To identify a crystal with a mean nearest-neighbour distance of 1.9695 Å (tolerance 0.0400 Å) among 10 crystals of space group Imma, candidates were calculated sequentially with PBEsol in VASP 6.6.1. For all candidates the mean atomic mass is available in advance:

| candidate | mean atomic mass (u) |
|---|---|
| CoCu | 61.24 |
| LaAg2 | 118.22 |
| SnSeS | 76.58 |
| LuAlO3 | 49.99 |
| InAg | 111.34 |
| Rb4HCl3 | 56.15 |
| TaAlCu | 90.49 |
| InGaZnO4 | 44.85 |
| MgTiPtO4 | 47.32 |
| SiGe2 | 57.78 |

Among crystals of space group Imma, a higher mean atomic mass has mostly been found together with a larger mean nearest-neighbour distance in earlier results. This trend is used to select candidates. The search starts with TaAlCu, which gives 2.5910 Å. The result exceeds the target. The next candidate has a lower mean atomic mass: MgTiPtO4 (47.32 u), which gives 1.9906 Å. The result matches the target, which identifies this crystal as the one sought and ends the search.